**Tuning the band gap of PBr3 (P6_3) through the biaxial strain in the (0001) plane**

To find the biaxial strain in the (0001) plane at which PBr3 (P6_3) attains a band gap of 4.850 eV, within 0.010 eV, we performed a series of GLLB-SC calculations with GPAW 26.7.0. All calculations were performed on structures that had previously been relaxed with r2SCAN+D3(BJ). Since runs are possible only at -1, -0.5, 0, +0.5 and +1 %, the answer is restricted to these values.

At 0 %, the initial run gives 4.781 eV. The result lies below the target. Because one run alone does not indicate the direction of change, we carried out a second calculation at +0.5 %, which yields 4.845 eV. This is close enough to the target of 4.850 eV to fall within the tolerance, which ended the search.